The candidates are 13 crystals that contain silicon. The goal is an elastic constant C11 of 118 GPa, within 10 GPa. We calculate the elastic constant C11 of one candidate after another, with PBE in GPAW 26.7.0. The volume per atom of every candidate is known from earlier calculations. Here they are.

| candidate | structure | volume per atom (Å³) |
|---|---|---|
| Si3Ge2Sn | P3m1 | 23.890 |
| MgSiO3 | R3c | 8.708 |
| Mg2Si | antifluorite | 21.421 |
| Si3SnC4 | P3m1 | 11.924 |
| MoSiAs | P4/nmm | 15.579 |
| WMoSi4 | P4/nmm | 13.664 |
| Si7Sn | P-4m2 | 22.152 |
| VNiSi | half-Heusler | 13.780 |
| ZrSiC2 | P6_3mc | 13.487 |
| K2Si2Pb2O7 | P-3 | 17.211 |
| SiC2 | P3m1 | 9.053 |
| Si3As4 | P-43m | 22.128 |
| W2Si3Ge | P4mm | 14.135 |

Earlier results for crystals that contain silicon show that a larger volume per atom mostly goes with a lower elastic constant C11. We use this to choose.

The first candidate is Si3As4. Its elastic constant C11 comes out as 96 GPa.

The result is below the target. We pick a crystal with a smaller volume per atom. This is Mg2Si, at 21.421 Å³. It gives 117 GPa.

So this is the crystal we wanted. It meets 118 GPa.